The question is which of 13 indium-doped crystals has a substitution energy of 5.0 eV, within 0.2 eV. We calculate the substitution energy with PBEsol in the unnamed code, one candidate at a time.

From earlier calculations, we already know the distance to the site's neighbours of each candidate:

```json
[
  {"candidate": "BaSn3S4", "crystal structure": "Pm", "defect": "In-doped, cell of 32 atoms", "mean distance to neighbours (Å)": 2.6150},
  {"candidate": "Ag", "crystal structure": "fcc", "defect": "In-doped, cell of 27 atoms", "mean distance to neighbours (Å)": 2.8935},
  {"candidate": "NbN", "crystal structure": "NiAs type", "defect": "In-doped, cell of 36 atoms", "mean distance to neighbours (Å)": 2.3058},
  {"candidate": "ZrN", "crystal structure": "rock salt", "defect": "In-doped, cell of 32 atoms", "mean distance to neighbours (Å)": 2.2835},
  {"candidate": "MgSiO3", "crystal structure": "R-3", "defect": "In-doped, cell of 40 atoms", "mean distance to neighbours (Å)": 2.0962},
  {"candidate": "Ge2Sn3", "crystal structure": "Cm", "defect": "In-doped, cell of 30 atoms", "mean distance to neighbours (Å)": 3.1023},
  {"candidate": "FeCo", "crystal structure": "CsCl type", "defect": "In-doped, cell of 32 atoms", "mean distance to neighbours (Å)": 2.5534},
  {"candidate": "Zn2SiO4", "crystal structure": "I-42d", "defect": "In-doped, cell of 42 atoms", "mean distance to neighbours (Å)": 2.1244},
  {"candidate": "Zr3SiGe2N8", "crystal structure": "Imm2", "defect": "In-doped, cell of 28 atoms", "mean distance to neighbours (Å)": 2.2448},
  {"candidate": "Al", "crystal structure": "I4/mmm", "defect": "In-doped, cell of 36 atoms", "mean distance to neighbours (Å)": 2.9213},
  {"candidate": "CoSi2", "crystal structure": "fluorite", "defect": "In-doped, cell of 48 atoms", "mean distance to neighbours (Å)": 2.6162},
  {"candidate": "Ta5Si3", "crystal structure": "I4/mcm", "defect": "In-doped, cell of 32 atoms", "mean distance to neighbours (Å)": 2.8416},
  {"candidate": "NiSi2", "crystal structure": "fluorite", "defect": "In-doped, cell of 48 atoms", "mean distance to neighbours (Å)": 2.6232}
]
```

Earlier results for indium-doped crystals show that those with a larger distance to the site's neighbours mostly have a lower substitution energy. That gives us a way to choose the next candidate.

The first candidate is In-doped Al, which gives 0.7 eV.

We're under the target, so the next candidate should have a smaller distance to the site's neighbours. In-doped NbN has 2.3058 Å, and it comes out at 4.9 eV.

So this crystal is the match, and the search ends after two runs.